A mean nearest-neighbour distance of 2.0681 Å, within 0.0030 Å, was sought for InF3 (R-3c) by varying the pressure. All runs were performed with r2SCAN in GPAW. Only the values 0, 5, 10 and 15 GPa can be sampled in the calculations.

The calculation at 0 GPa, the first of the series, gave 2.0778 Å.

The result up to this point was too high. This, together with the fact that pressure usually brings the atoms closer together, led to 5 GPa being calculated next, and 2.0622 Å was obtained.

No setting was found to meet the target. Results for 0 GPa and 5 GPa, which are adjacent among the available settings, enclose 2.0681 Å, yet both lie outside the tolerance. Linear interpolation places the target near 3.1 GPa. The closest result, 2.0622 Å, was obtained for 5 GPa.